Which of 8 tin vacancies in crystals that contain selenium has a defect formation energy of 0.85 eV, within 0.08 eV? Candidates are run in turn with PBEsol in GPAW. For each candidate, the outward shift of the neighbours from earlier calculations is as follows.

```
candidate	crystal structure	defect	mean outward shift of neighbours (Å)
SnPb2Se3	P-3m1	Sn vacancy, cell of 23 atoms	0.0
SnSeS	R3m	Sn vacancy (site 2 of 2), cell of 23 atoms	0.0
GeSnSe4	I-4	Sn vacancy, +0.8% biaxial strain in the (001) plane, cell of 29 atoms	-0.5
SnSe	rock salt	Sn vacancy, cell of 31 atoms	0.0
Sn2SeS3	Imm2	Sn vacancy (next to 5 S and 1 Se), cell of 23 atoms	-0.4
Ge2SnTe2Se	P3m1	Sn vacancy, cell of 23 atoms	0.1
Sn3Se4S2	–	Sn vacancy (next to 1 S and 5 Se), sheet, cell of 26 atoms	-0.4
Ge3Sn3TeSe5	P3m1	Sn vacancy (site 1 of 3), cell of 35 atoms	0.1
```

In earlier results for tin vacancies in crystals that contain selenium, outward shifts of the neighbours and defect formation energies mostly moved in opposite directions: a larger outward shift of the neighbours, a lower defect formation energy. This trend guides the selection here.

The first candidate is the Sn vacancy in Sn3Se4S2. Its defect formation energy comes out as 2.47 eV.

The value exceeds the target. Next is the Sn vacancy in SnPb2Se3, which has a larger outward shift of the neighbours (0.0 Å). Result: 1.51 eV.

The result is too high. The Sn vacancy in Ge2SnTe2Se, with a larger outward shift of the neighbours (0.1 Å), follows and gives 0.89 eV.

The search ends here with this crystal. Total: three runs.